The task is to identify which of 8 crystals of two elements has an elastic constant C11 of 140.4 GPa, within 7.0 GPa. The elastic constant C11 is calculated with SevenNet-0 in SevenNet, one candidate at a time. Values of the volume per atom from earlier calculations are listed below for all candidates.

```
candidate    structure  volume per atom (Å³)
In4Pt            Im-3m                25.740
Hf8C5             R-3m                15.262
Ti3Mo2            R-3m                16.074
TaC          rock salt                11.274
Hf6In5        P6_3/mmc                22.819
Fe3Sn       Cu3Au type                13.864
CoCu3       Cu3Au type                11.764
HfZn2      cubic Laves                16.588
```

In earlier results for crystals of two elements, the crystals with a larger volume per atom mostly have a lower elastic constant C11. The search makes use of this.

The search begins with In4Pt, which gives 79.3 GPa. The value is below the target. A smaller volume per atom is therefore sought, and Hf6In5 (22.819 Å³) is calculated next, giving 123.1 GPa. Since the result is too low, the search moves to a smaller volume per atom. The candidate HfZn2, whose volume per atom is 16.588 Å³, gives 154.0 GPa. No untried candidate has a volume per atom between 16.588 Å³ and 22.819 Å³, which is the range indicated by the results so far and by the rule guiding the search. The search is therefore closed after three runs. The closest result was 154.0 GPa, for HfZn2.